The question here was which of the 11 crystals of space group Cm reaches a band gap of 0.620 eV to within 0.080 eV. I used RPBE in GPAW and calculated the candidates one after the other. The crystal structures used here had already been relaxed with PBEsol.

I started from the known mean atomic mass of the candidates, listed below.

| candidate | mean atomic mass (u) |
|---|---|
| GaIn4Sb3As2 | 104.41 |
| In2SiGeO7 | 40.21 |
| Ga2In4Sb2AsP3 | 84.17 |
| Si7Sn5 | 65.85 |
| GaInN2 | 53.14 |
| Mg3Hg3Se2S4 | 80.07 |
| Mg3Cd3Se2S4 | 58.03 |
| Mg3Zn3Se2S4 | 46.27 |
| Sc2AlGaIn2N6 | 41.69 |
| TiTa2VSi8 | 57.12 |
| Na3Cu5O4 | 37.56 |

For crystals of space group Cm, earlier results suggest that the band gap is mostly smaller when the mean atomic mass is higher. I used this rule to pick candidates.

The search started with In2SiGeO7, whose band gap turned out to be 2.737 eV.

To bring the result down, I went to Ga2In4Sb2AsP3, which has a higher mean atomic mass (84.17 u). Its result was 0.000 eV.

A linear estimate from the last two results pointed to a mean atomic mass of about 74.21 u. I picked Mg3Hg3Se2S4, with 80.07 u, as the closest remaining crystal and obtained 0.561 eV.

That meets the target of 0.620 eV within the tolerance, so this is the crystal I wanted, found after three runs.